### The minimum direct gap of crystals of space group I-42m and the search for a match

Which of 8 crystals of space group I-42m comes to a minimum direct gap of 1.335 eV, within 0.050 eV, is found by calculating the candidates one after another with LDA in CP2K.

Earlier calculations already provide the formation energy of each candidate, as listed below.

| candidate | formation energy (eV/atom) |
|---|---|
| Cs2GaInSe4 | -0.925 |
| Cs2HgSnTe4 | -0.605 |
| KAg2SbTe4 | -0.134 |
| ZrAl2PbO6 | -2.889 |
| Rb2GaInSe4 | -0.927 |
| Rb2HgSnTe4 | -0.586 |
| Mg2AlAgSe4 | -0.880 |
| K2GaInSe4 | -0.938 |

In earlier results for crystals of space group I-42m, the formation energy and the minimum direct gap have mostly moved in opposite directions, so that a higher formation energy meant a smaller minimum direct gap. The search follows this trend. Starting with Cs2GaInSe4, we find a minimum direct gap of 1.774 eV. This is too high, so the next candidate should have a higher formation energy: Rb2HgSnTe4, with -0.586 eV/atom. It gives 0.738 eV. Following a straight line through the latest pair of results gives a formation energy of about -0.781 eV/atom. At -0.880 eV/atom, Mg2AlAgSe4 is the closest candidate left, and it gives 1.583 eV. To bring the value down toward the target, we take Cs2HgSnTe4, with a higher formation energy of -0.605 eV/atom. Its result is 1.031 eV. No crystal turns up at the end of this search. What the calculations have shown, combined with the rule used to pick candidates, is that the right formation energy should fall between -0.880 eV/atom and -0.605 eV/atom. None of the candidates still untested has a value in that interval. Among the four runs carried out, Mg2AlAgSe4 came nearest, at 1.583 eV.